The task was to find which of 10 crystals of three elements has a maximum zone-centre phonon frequency without LO shift of 192.69 cm⁻¹, within 20.00 cm⁻¹. The maximum zone-centre phonon frequency without LO shift was calculated for one candidate at a time with PBEsol in VASP. The mean nearest-neighbour distance of each candidate was already known from earlier calculations and is listed below.

\begin{tabular}{lrr}
\hline
candidate & structure & mean nearest-neighbour distance (Å) \\
\hline
NiPdSi & half-Heusler & 2.3926 \\
GaInS2 & Pmn2\_1 & 2.3820 \\
SrCa3F8 & Pm-3m & 2.3761 \\
KGaS2 & I-42d & 2.4890 \\
YTaO4 & C2/c & 1.9662 \\
BaPd2As2 & I4/mmm & 2.7270 \\
SrZnF4 & P4/mmm & 2.2785 \\
AlPO4 & I-4 & 1.5681 \\
Lu3InP & Pm-3m & 2.7254 \\
Cu2AgSn & Pmn2\_1 & 2.7005 \\
\hline
\end{tabular}

The candidates were ordered using a trend found in earlier results for crystals of three elements: those with a larger mean nearest-neighbour distance mostly had a lower maximum zone-centre phonon frequency without LO shift. The search started with KGaS2, which gave 370.02 cm⁻¹. Since the value exceeded the target, Lu3InP was chosen for its larger mean nearest-neighbour distance of 2.7254 Å. The result was 420.75 cm⁻¹. Lu3InP did not follow the rule of thumb: its result moved away from the target. The mean nearest-neighbour distance alone was therefore not decisive, and further candidates were calculated. With the result too high, the search moved to a larger mean nearest-neighbour distance: BaPd2As2 (2.7270 Å), which gave 182.07 cm⁻¹. This crystal matched the requirement, and the search ended after three runs.